Goal: a uniaxial stress of 2.000 GPa for Sr2CuWO6 (I4/m), within 0.400 GPa, by tuning the strain along [100] under uniaxial stress. Calculations: SevenNet-0 in SevenNet 0.13.0. Runs are possible at -3, -1.5, +1.5 and +3 % and at no other setting.

I started at -1.5 % and got -2.099 GPa.

So far the result is too low. I know that more stretching needs more tensile stress, so the next setting to try was +3 %. It gave 3.593 GPa.

The last two runs, joined by a straight line, point to about +1.7 %. The closest I can take is +1.5 %, which gives 1.949 GPa.

Good enough: the result is within tolerance, and I made three runs in total.